## Which pressure brings Li2O (antifluorite) to the wanted band gap

At which pressure does Li2O (antifluorite) reach a band gap of 4.965 eV, within 0.008 eV? I worked this out with PBEsol calculations in VASP. The setup allows runs at 0, 3, 6 and 9 GPa, but not at any other setting.

I started at 9 GPa, which gave 5.014 eV. After the first result came back too high at an end of the range, the search could only go one way. 6 GPa was next in line and returned 4.968 eV. This lands close enough to the target of 4.965 eV, and the search ended after two runs.